### Tuning the volume per atom of Mo2TeSe3 (Imm2) by biaxial strain in the (010) plane

We looked for the biaxial strain in the (010) plane at which Mo2TeSe3 (Imm2) has a volume per atom of 22.7 Å³, to within 0.1 Å³, using r2SCAN+D3(BJ) in VASP. Runs were only possible at -3, -1.5, 0, +1.5 and +3 %.

The search began at 0 %. The result was 21.7 Å³. Because stretching a crystal usually gives it more volume and the last result was too low, the next setting followed directly: +1.5 %. Its run gave 22.2 Å³. A straight line through the last two runs reached the target at about +3.0 %. The nearest available setting was +3 %, which gave 22.7 Å³. That result met the target of 22.7 Å³, and no further runs were made.